Out of 9 germanium vacancies in crystals that contain carbon, which one comes to a defect formation energy of 2.99 eV, within 0.30 eV? We check the candidates one after another with PET-OMat-S in UPET.

From previous calculations, the candidates have these values of outward shift of the neighbours:

| candidate | crystal structure | defect | mean outward shift of neighbours (Å) |
|---|---|---|---|
| GeC | – | Ge vacancy, sheet, cell of 31 atoms | −0.025 |
| Si3GeC2 | Cmc2_1 | Ge vacancy, cell of 23 atoms | −0.217 |
| MgGeCS | Pmm2 | Ge vacancy, cell of 31 atoms | 0.426 |
| SnGeSiC | P3m1 | Ge vacancy, cell of 35 atoms | −0.347 |
| Si3Ge7C4 | R3m | Ge vacancy (site 5 of 7), cell of 41 atoms | −0.366 |
| Si5Ge4Sn3C4 | P3m1 | Ge vacancy (site 4 of 4), cell of 47 atoms | −0.379 |
| GeSiC2 | R3m | Ge vacancy, cell of 27 atoms | 0.169 |
| Si3Ge3SnC | R3m | Ge vacancy (site 3 of 3), cell of 31 atoms | −0.151 |
| Si2GeC3 | P3m1 | Ge vacancy, cell of 23 atoms | 0.138 |

Among germanium vacancies in crystals that contain carbon, a larger outward shift of the neighbours has mostly gone together with a higher defect formation energy in earlier results. That helps decide which candidate to try. First up is the Ge vacancy in GeC, and its defect formation energy is 9.35 eV. The result is above the target, so we turn to a crystal with a smaller outward shift of the neighbours, namely the Ge vacancy in Si5Ge4Sn3C4 (−0.379 Å), which gives −1.49 eV. A linear estimate from the last two results points to an outward shift of the neighbours near −0.233 Å. Of those still untested, the Ge vacancy in Si3GeC2 is closest at −0.217 Å, and it comes out at 1.14 eV. Drawing a straight line through the last two points suggests an outward shift of the neighbours of roughly −0.103 Å. The nearest remaining candidate is the Ge vacancy in Si3Ge3SnC (−0.151 Å), which gives 3.01 eV. That settles it: this crystal is the one we were after.